Among 11 crystals of space group Amm2 that contain germanium, we want the one that reaches a density of 9.761 g/cm³, within 0.300 g/cm³. We compute the density with PET-MAD-S 1.6 in UPET 0.3.1, one crystal after another.

The mean atomic mass is known for each crystal, and we list it below:

```
candidate   mean atomic mass (u)
ZrMoSi3Ge                   57.3
PdPt5Ge3                   144.4
ZrTiGe2                     71.1
Ta2Si3Ge                    86.5
Li8GeSnO8                   20.8
SiGe4SnPb2                 106.5
WMoSi2Ge2                   80.2
Si5Ge                       35.5
GeSn4C3                     72.9
Mo2SiGe3                    73.0
GePb4C3                    117.2
```

If we look at earlier results for crystals of space group Amm2 that contain germanium, a higher mean atomic mass mostly comes with a higher density. We choose the next candidate with that in mind.

We try ZrMoSi3Ge first and find 6.309 g/cm³.

That is too low, so we pick a crystal with a higher mean atomic mass: WMoSi2Ge2, at 80.2 u, which gives 9.416 g/cm³.

We take a linear estimate through the last two results: a mean atomic mass of about 82.7 u. The best match left is Ta2Si3Ge, at 86.5 u, which gives 9.765 g/cm³.

Here we find it: this is the crystal we are after.